Calculations with LDA in CP2K are made, one candidate after another, to find which of 13 crystals that contain indium reaches an effective electron mass of 0.21 mₑ within 0.02 mₑ. Previous calculations have established the band gap of all candidates. The values are collected in the table that follows.

```
candidate     structure  band gap (eV)
YInCu2O4           C2/m          1.173
Al3Ga2InP6         P31m          1.411
YScIn2N4           P3m1          0.827
Al2GaIn2P5           Cm          1.443
ScIn3N4              Pc          0.944
Al3InAs4            R3m          1.004
Cs2In2Br3Cl3       Fmm2          0.497
ScInO3              R3c          2.848
In2PBr              R3m          1.086
YScGaInN4          P2/m          1.463
GaInS2             P3m1          0.824
YInCO            P6_3mc          1.255
YSc2In2N5           R3m          1.134
```

The selection is guided by a trend found earlier for crystals that contain indium: those with a larger band gap tend to have a larger effective electron mass.

1. The search begins with YInCO. Its effective electron mass is calculated to be 0.29 mₑ.
2. The value lies above the target. The search therefore turns to Al3InAs4, whose band gap of 1.004 eV is smaller, and obtains 0.08 mₑ.
3. On a linear estimate from the two most recent results, the target corresponds to a band gap near 1.159 eV. The closest remaining candidate is YInCu2O4, at 1.173 eV. Its result is 0.52 mₑ.
4. The last two results, joined by a straight line, suggest a band gap of about 1.054 eV. Among the candidates not yet calculated, In2PBr (1.086 eV) is closest. It gives 0.22 mₑ.

The search thus ends with this crystal, whose value matches the target of 0.21 mₑ within the tolerance.